# Selection of crystals that contain tungsten with a given formation energy

This section looks for a formation energy of -0.289 eV/atom, to within 0.070 eV/atom, among 10 crystals that contain tungsten. The formation energy of each candidate is computed separately with PBE in VASP.

For each candidate, the mean nearest-neighbour distance from earlier calculations is given in the table.

| candidate | mean nearest-neighbour distance (Å) |
|---|---|
| W5Mo (Cmmm) | 2.75 |
| CrW2MoO12 (I4/mmm) | 1.85 |
| WGeO4 (P2/c) | 1.88 |
| W3TeO12 (Pmmm) | 1.91 |
| MgW2P2O10 (P1) | 1.67 |
| Li2HfWSe6 (R3) | 2.52 |
| ZrHfWN3 (P3m1) | 2.23 |
| TiNiCuW (F-43m) | 2.62 |
| WP (NiAs type) | 2.47 |
| TiTa2WSi4 (Pmm2) | 2.63 |

For crystals that contain tungsten, earlier results indicate that the formation energy is mostly higher where the mean nearest-neighbour distance is larger. The choice of candidates follows this. Starting with ZrHfWN3, the result is -1.109 eV/atom. This lies below the target. With its larger mean nearest-neighbour distance of 2.62 Å, TiNiCuW is calculated next and gives 0.152 eV/atom. A linear estimate from the last two results places the target near a mean nearest-neighbour distance of 2.48 Å. The closest remaining candidate is WP, at 2.47 Å, with -0.338 eV/atom. The crystal matches the target value -0.289 eV/atom within the tolerance, which ends the search.